Screening chromium vacancies by defect formation energy

Which of 11 chromium vacancies comes to a defect formation energy of 5.44 eV, give or take 0.10 eV? To find out, r2SCAN calculations in the unnamed plane-wave code are run for one candidate at a time. The following table gives, for each candidate, the outward shift of the neighbours obtained in earlier calculations.

```
candidate   crystal structure                                      defect  mean outward shift of neighbours (Å)
CrMo3N4                 P-6m2                Cr vacancy, cell of 31 atoms                                  0.06
Cr2FeS4                spinel                Cr vacancy, cell of 27 atoms                                  0.09
MgMnCr4Se8              F-43m                Cr vacancy, cell of 27 atoms                                  0.09
Cr2CdS4                spinel                Cr vacancy, cell of 27 atoms                                  0.13
TiCrC2                   R-3m                Cr vacancy, cell of 27 atoms                                  0.03
Nb2Cr2CN               P2_1/m  Cr vacancy (next to 1 C), cell of 23 atoms                                 -0.02
CrB                      Cmcm                Cr vacancy, cell of 23 atoms                                 -0.04
MnCr2O4                spinel                Cr vacancy, cell of 27 atoms                                  0.22
TaCr3Ag2S8               R-3m                Cr vacancy, cell of 27 atoms                                  0.12
NbCr2             cubic Laves                Cr vacancy, cell of 23 atoms                                 -0.07
NaCrS2                   R-3m                Cr vacancy, cell of 27 atoms                                  0.16
```

Earlier results for chromium vacancies point to a tendency for the defect formation energy to be higher when the outward shift of the neighbours is larger, and the search makes use of this. The search opens with the Cr vacancy in Nb2Cr2CN, for which the result is 3.10 eV. As the result is too low, the search moves to a larger outward shift of the neighbours and takes the Cr vacancy in TaCr3Ag2S8 (0.12 Å), which comes out at 4.58 eV. The last two results, taken on a straight line, point to an outward shift of the neighbours of about 0.20 Å, so the Cr vacancy in MnCr2O4 is chosen, whose outward shift of the neighbours of 0.22 Å is closest among those left. It gives 5.60 eV. To bring the result down, a crystal with a smaller outward shift of the neighbours is needed, and the Cr vacancy in NaCrS2, with an outward shift of the neighbours of 0.16 Å, gives 5.49 eV. The value is close enough to the target of 5.44 eV, so the search ends with this crystal.